The task is to find the thickness of a film with (100) faces at which GeO2 (rutile) has an electron affinity of 6.204 eV, allowing a deviation of 0.020 eV. To do so, we perform calculations with PBEsol in GPAW. It should be kept in mind that runs are possible at 4.4, 6.6, 8.9 and 11.1 Å and at no other settings.

At 11.1 Å, the calculated value is 6.295 eV. Since the first run sat at the edge of the available settings and its value was too high, the remaining settings all lie on one side. Of these, 8.9 Å is tried next and gives 6.213 eV. With this result the target is met within the tolerance. In total the search required two runs.